# Screening crystals of space group R3m that contain iodine for a target lattice parameter c

The task was to identify which of 11 crystals of space group R3m that contain iodine has a lattice parameter c of 21.8119 Å within 0.1000 Å. The lattice parameter c was computed successively for individual candidates with SevenNet-l3i5 in SevenNet 0.13.0. The following table gives the known mean atomic mass of each candidate.

| candidate | mean atomic mass (u) |
|---|---|
| Cs2ZrI3Br3 | 108.61 |
| Cs2TiI3Br3 | 103.79 |
| Cs2RhI3Cl3 | 95.09 |
| Cs2HfI3Br3 | 118.30 |
| Mg2PI | 51.62 |
| Cs2PtI3Cl3 | 105.33 |
| Zn2PI | 72.16 |
| Cs2HfI3Cl3 | 103.48 |
| Zr2Fe2AsI | 82.66 |
| Cs2IrI3Cl3 | 105.01 |
| BaSrIN | 91.46 |

The choice of candidates was guided by earlier results for crystals of space group R3m that contain iodine, in which a higher mean atomic mass mostly goes with a smaller lattice parameter c.

We began with Cs2RhI3Cl3, for which the lattice parameter c is 19.0714 Å. The value lies below the target. The next candidate, Mg2PI, has a lower mean atomic mass of 51.62 u and gives 22.2031 Å. With the value above the target, the search moved to Zn2PI, a crystal with a higher mean atomic mass (72.16 u), which gives 21.8697 Å. This crystal thus satisfies the target of 21.8119 Å within the tolerance and is the one sought.